Finding the biaxial strain in the (001) plane that gives NbVN2 (Pmm2) a chosen mean nearest-neighbour distance

The task is to find the biaxial strain in the (001) plane at which the mean nearest-neighbour distance of NbVN2 (Pmm2) reaches 2.1496 Å, within 0.0010 Å. Calculations with PBE in SIESTA 5.4.2 answer it. Settings are fixed in advance. They are -0.8, 0, +0.8 and +1.6 %, and runs are possible at these only.

The opening run uses +1.6 %. It yields 2.1562 Å. The value so far is too high. It is known that stretching a crystal usually moves its atoms apart. The next setting is therefore 0 %. It gives 2.1408 Å. A linear estimate from the last two runs points to about +0.91 %. The closest setting that can be used is +0.8 %. The result there is 2.1494 Å. The result meets the target of 2.1496 Å within the tolerance. The search stops after three runs.

The runs above are summarized in the table below. They are listed in the sequence in which they were run.

```
strain (%),mean nearest-neighbour distance (Å)
1.6,2.1562
0,2.1408
0.8,2.1494
```